This search looks for the strain along [0001] under uniaxial stress that brings the transverse strain of MgPbSeS (R3m) to 0.421 %, to within 0.080 %, using PBEsol calculations in VASP. Runs are available only at the following settings: -2.4, -1.2, +1.2 and +2.4 %.

Starting at +2.4 %, the run returns -0.762 %.

It is known that a crystal that is stretched in one direction usually shrinks across it. As the value so far is too low, +1.2 % is the appropriate next setting. It yields -0.388 %.

The linear estimate from the last two runs is about -1.4 %. The run at -1.2 %, the closest available setting, gives 0.408 %.

The result matches the target 0.421 % within the tolerance, so no further runs are needed.